### Search among films with (001) faces that contain boron for a target work function

To find which of 11 films with (001) faces that contain boron reaches a work function of 5.242 eV within 0.080 eV, we ran PBEsol calculations in GPAW, one candidate at a time.

Each candidate's mean nearest-neighbour distance had been calculated earlier. These values are given below.

\begin{tabular}{lrrr}
\hline
candidate & crystal structure & film & mean nearest-neighbour distance (Å) \\
\hline
Co4BP3(001) & – & 11 Å, B at the surface & 2.1235 \\
CoB(001) & Pnma & 3.9 Å & 1.8609 \\
MnB(001) & Pnma & 6.1 Å & 1.9157 \\
ScB12(001) & Fm-3m & 7.4 Å & 1.7311 \\
Al3B2N5(001) & – & 10 Å, B at the surface & 1.7862 \\
NbCr2B3(001) & – & 9 Å, Nb at the surface & 1.9526 \\
YB12(001) & Fm-3m & 3.7 Å & 1.7383 \\
Ta3Nb2B5(001) & – & 8 Å, Nb at the surface & 2.0589 \\
NiB(001) & Cmcm & 7.4 Å & 1.9264 \\
Fe2MoB4(001) & Immm & 12.5 Å & 1.9379 \\
Co2MoB4(001) & Immm & 12.4 Å & 1.9252 \\
\hline
\end{tabular}

Among films with (001) faces that contain boron, a larger mean nearest-neighbour distance had mostly gone with a smaller work function in earlier results, and we chose candidates accordingly.

The search began with YB12(001). Its work function was 5.881 eV.

This was too high, so a crystal with a larger mean nearest-neighbour distance came next: Al3B2N5(001), whose mean nearest-neighbour distance is 1.7862 Å. It gave 7.126 eV.

The result for Al3B2N5(001) moved away from the target, against the rule of thumb, so the mean nearest-neighbour distance was not all that counted. The search went on. Since the result was too high, we chose Ta3Nb2B5(001), with a larger mean nearest-neighbour distance (2.0589 Å). Its result was 3.519 eV.

The last two results, on a straight line, pointed to a mean nearest-neighbour distance of about 1.9286 Å. Among those left, NiB(001) (1.9264 Å) was nearest. Its result was 5.280 eV.

So this was the crystal in question, found after four runs.